# Finding the strain along [100] under uniaxial stress at which Mg2ZnCdSe4 (Pm) reaches a target transverse strain

This search varies the strain along [100] under uniaxial stress for Mg2ZnCdSe4 (Pm) until its transverse strain comes within 0.1 % of 0.6 %. Each run uses PET-MAD-S 1.6 in UPET. Runs are possible only at -2, -1, +1 and +2 %.

Starting at -1 %, the calculation returns 0.3 %.
Because a crystal that is stretched in one direction usually shrinks across it, a value that is too low calls for a step toward -2 %. That run yields 0.6 %.
This meets the target of 0.6 % within the tolerance, and the search stops.